### Target electron affinity within films with (110) faces that contain iodine: candidate search

The electron affinity is calculated with PBEsol in GPAW 26.7.0 for one candidate at a time, until one of 10 films with (110) faces that contain iodine gives 2.36 eV within 0.07 eV. For each candidate, the mean nearest-neighbour distance from previous calculations is shown in the table below.

| candidate | crystal structure | film | mean nearest-neighbour distance (Å) |
|---|---|---|---|
| Li3ICl2(110) | I4/mmm | 13.7 Å | 2.522 |
| Na3Li3I2Cl4(110) | P2/m | 6.9 Å | 2.484 |
| Rb2Na3I5(110) | – | 11 Å, Rb at the surface | 3.201 |
| CsI(110) | CsCl type | 15.9 Å | 3.874 |
| Cs5I2Cl3(110) | – | 14 Å, I at the surface | 3.530 |
| Cs2RbI3(110) | I4/mmm | 11.3 Å | 3.690 |
| NaI(110) | rock salt | 11.3 Å | 3.127 |
| CuTe2I(110) | P2_1/c | 8.0 Å | 2.519 |
| Cs3I2Br(110) | P4/mmm | 6.3 Å | 3.693 |
| CuI(110) | zinc blende | 10.6 Å | 2.541 |

Among films with (110) faces that contain iodine, a larger mean nearest-neighbour distance has mostly been found together with a smaller electron affinity in earlier calculations, and the search is guided accordingly.

1. The search starts with Cs2RbI3(110), for which 1.59 eV is obtained.
2. Too low. A smaller mean nearest-neighbour distance is chosen next, that of Rb2Na3I5(110) (3.201 Å), which yields 1.19 eV.
3. Contrary to the rule of thumb, Rb2Na3I5(110) lies further from the target, which shows that the mean nearest-neighbour distance alone does not decide. The search goes on. Since the value is too low, CuI(110) is calculated next for its smaller mean nearest-neighbour distance of 2.541 Å. The result is 3.11 eV.
4. The result is too high. NaI(110), whose mean nearest-neighbour distance is larger at 3.127 Å, follows and gives 2.37 eV.

With 2.37 eV, NaI(110) meets the target of 2.36 eV. In all, four runs were made.